Finding the biaxial strain in the (001) plane that gives AlInAsP (Pmm2) its target mean nearest-neighbour distance

This memo tracks a search: for AlInAsP (Pmm2), what biaxial strain in the (001) plane brings the mean nearest-neighbour distance to 2.4817 Å within 0.0007 Å? Each run uses RPBE in VASP. Keep in mind that the calculations can only be done at -1.5, -1, -0.5 and 0 %.

First up is -1 %, giving 2.4867 Å. So far the result is too high. We know that stretching a crystal usually moves its atoms apart, so that points to -1.5 % as the next setting. It gives 2.4821 Å. That result is within the tolerance, which wraps up the search after two runs.